Goal: among 8 crystals of space group Pm, find one whose mean nearest-neighbour distance is 2.564 Å within 0.005 Å. Method: PET-OMAD-S+D3(BJ) calculations in UPET, one candidate after another. For every candidate, the mean atomic mass is already known. It is listed in the table below.

| candidate | mean atomic mass (u) |
|---|---|
| AlGa2BiN4 | 54 |
| ZrSiGeN4 | 35 |
| MoTeSe | 101 |
| Si7SnC8 | 26 |
| Si2GePbO8 | 39 |
| Si7GeC8 | 23 |
| Ta3SbO10 | 59 |
| Si7PbC8 | 31 |

Earlier results for crystals of space group Pm show that those with a higher mean atomic mass mostly have a larger mean nearest-neighbour distance. This rule guides the choice of the next candidate. We start with Ta3SbO10, which gives 1.921 Å. The value is short of the target, so a crystal with a higher mean atomic mass comes next. For MoTeSe, with 101 u, the result is 2.567 Å. The value is within the tolerance. This crystal is therefore the one sought, and the search ends after two runs.